This memo describes a search among 9 crystals of space group C2/c for one with a Debye temperature of 502.5 K, within 7.0 K. Candidates are calculated one by one with SevenNet-l3i5 in SevenNet.

The candidates and their volume per atom, as obtained in earlier calculations, are listed in the table below.

| candidate | volume per atom (Å³) |
|---|---|
| CaCdSi2O6 | 12.739 |
| Co5B2 | 9.220 |
| In2CuSn2 | 24.320 |
| CdSi2SnO6 | 13.369 |
| PtP2 | 17.483 |
| YTaS4 | 22.024 |
| PdP2 | 17.149 |
| NiP2 | 14.807 |
| LaYSi2O7 | 14.219 |

Within crystals of space group C2/c, earlier results show a lower Debye temperature for most of those with a larger volume per atom. This serves as a guide in choosing among the candidates.

1. The initial candidate is In2CuSn2, which gives 122.9 K.
2. To raise the result, the next crystal has a smaller volume per atom: Co5B2, at 9.220 Å³. Its calculation gives 502.4 K.

This is the crystal that was sought, and the search ends.